This search sought the share of Te replaced by Se giving Cd5Te4S (R3m) a lattice parameter a of 7.529 Å, within 0.020 Å. All runs used PBEsol with VASP. Runs were possible only at 0, 25, 62.5, 75 and 100 %.

The search started at 0 %, which gave 7.785 Å. Since the opening run sat at the edge of the available settings and came out too high, only one direction was left to search. 62.5 % followed and returned 7.528 Å. That met the target of 7.529 Å within the tolerance, which closed the search. An interpolation between the runs placed an exact value of 7.529 Å at about 62.3 %.